To identify which of 10 point defects in crystals that contain scandium reaches a substitution energy of 7.593 eV, within 0.200 eV, the candidates are calculated in turn with PBE in the unnamed plane-wave code.

The candidates are listed below together with their distance to the site's neighbours, taken from earlier calculations.

```json
[
  {"candidate": "ScAlMgO4", "crystal structure": "R3m", "defect": "Zn-doped, cell of 28 atoms", "mean distance to neighbours (Å)": 2.00},
  {"candidate": "YScInN3", "crystal structure": "Imm2", "defect": "Sn-doped, cell of 54 atoms", "mean distance to neighbours (Å)": 2.33},
  {"candidate": "La3ScGe3", "crystal structure": "P-6m2", "defect": "Ti-doped, cell of 28 atoms", "mean distance to neighbours (Å)": 2.59},
  {"candidate": "YSc2InN4", "crystal structure": "I-4m2", "defect": "S-doped, cell of 32 atoms", "mean distance to neighbours (Å)": 2.52},
  {"candidate": "ScAlN2", "crystal structure": "P-3m1", "defect": "Sn-doped, cell of 48 atoms", "mean distance to neighbours (Å)": 2.21},
  {"candidate": "ScPO4", "crystal structure": "I-4", "defect": "Zn-doped, cell of 24 atoms", "mean distance to neighbours (Å)": 1.93},
  {"candidate": "NaSc2AgTe2Se2", "crystal structure": "P4/mmm", "defect": "Ni-doped, cell of 32 atoms", "mean distance to neighbours (Å)": 2.69},
  {"candidate": "ScFeGe", "crystal structure": "P-62m", "defect": "Ru-doped, cell of 27 atoms", "mean distance to neighbours (Å)": 2.63},
  {"candidate": "ScHf3Al12", "crystal structure": "P4mm", "defect": "In-doped, cell of 32 atoms", "mean distance to neighbours (Å)": 2.98},
  {"candidate": "YSc5In2N8", "crystal structure": "R3m", "defect": "C-doped, cell of 48 atoms", "mean distance to neighbours (Å)": 2.29}
]
```

For point defects in crystals that contain scandium, a larger distance to the site's neighbours has mostly been found together with a lower substitution energy. The next candidate is chosen on this basis.

C-doped YSc5In2N8 is calculated first and yields 3.233 eV. As the value is too low, Zn-doped ScAlMgO4 is calculated next, its distance to the site's neighbours being smaller at 2.00 Å. The result is 5.503 eV. The value lies below the target. The next candidate, Zn-doped ScPO4, has a smaller distance to the site's neighbours (1.93 Å) and yields 7.521 eV. With this result, the search is concluded. This crystal meets the target.